The aim here is to find the shear strain between [110] and [001] at which SiC (zinc blende) has a band gap of 1.451 eV, within 0.010 eV, using r2SCAN calculations in VASP. Calculations can be carried out only at 0, +1.5, +3 and +4.5 %, so any answer is restricted to these settings.

Starting at 0 % gives a value of 1.724 eV.

The first run used a setting at the end of the available range, and its result was too high. Only settings on one side therefore remain, and the next to try is +1.5 %, which gives 1.644 eV.

Drawing a straight line through the two most recent points suggests about +5.1 %. The closest setting that can be used is +4.5 %, yielding 1.447 eV.

With this value inside the tolerance, the workflow finishes.